At which pressure does the volume per atom of SnTe (CsCl type) reach 24.5 Å³, within 0.2 Å³? We answer this with PBEsol calculations in VASP 6.6.1. Keep in mind that runs are possible only at 0, 2, 4 and 8 GPa.

The starting run at 0 GPa comes out at 27.6 Å³. The current value is too high, and since pressure lowers the volume per atom, we choose 2 GPa for the next run. It yields 26.7 Å³.

A straight line through the last two runs reaches the target at about 6.9 GPa. The nearest setting available is 8 GPa, and it gives 24.5 Å³. This is close enough to 24.5 Å³, so the search is complete after three runs.